The task is to find the share of Te replaced by S at which Zn2TeSe (P2) has a mean nearest-neighbour distance of 2.40 Å. A result within 0.01 Å counts. We use r2SCAN in the unnamed code. The answer must come from the settings we can actually run. Those are 0, 33.3, 66.7 and 100 %, and only those.

We start at 66.7 %. The result is 2.44 Å. The result lies above the target. One run gives no direction, so we test 100 %. That gives 2.40 Å. That meets the tolerance. No further runs are needed.